Question: which of 15 crystals of two elements has a longitudinal speed of sound of 5.06 km/s, within 0.10 km/s? We calculate the longitudinal speed of sound one candidate at a time, using LDA in GPAW 26.7.0.

For all candidates, the mean atomic mass is known in advance:

| candidate | structure | mean atomic mass (u) |
|---|---|---|
| SnS | rock salt | 75 |
| WSe3 | ReO3 type | 105 |
| GaAs | wurtzite | 72 |
| Li3Ga | Fm-3m | 23 |
| ScRu | CsCl type | 73 |
| FeRh | CsCl type | 79 |
| Ga2Pd | antifluorite | 82 |
| Co2P | antifluorite | 50 |
| AlAs | wurtzite | 51 |
| SiGe2 | Pmn2_1 | 58 |
| CrN | rock salt | 33 |
| CuAu3 | Cu3Au type | 164 |
| Al3Rh | P-6m2 | 46 |
| GeTe | rock salt | 100 |
| GeS | R3m | 52 |

Among crystals of two elements, a higher mean atomic mass mostly goes with a lower longitudinal speed of sound. This comes from earlier results. It helps us pick the next candidate.

The first candidate is SnS. Its longitudinal speed of sound comes out as 4.56 km/s. Too low. We move to a lower mean atomic mass and try SiGe2 (58 u). The result is 5.92 km/s. Drawing a straight line through the last two results gives a mean atomic mass of about 69 u. We pick GaAs, whose mean atomic mass of 72 u is closest. It gives 5.00 km/s. This crystal matches the target within the tolerance. The search is done.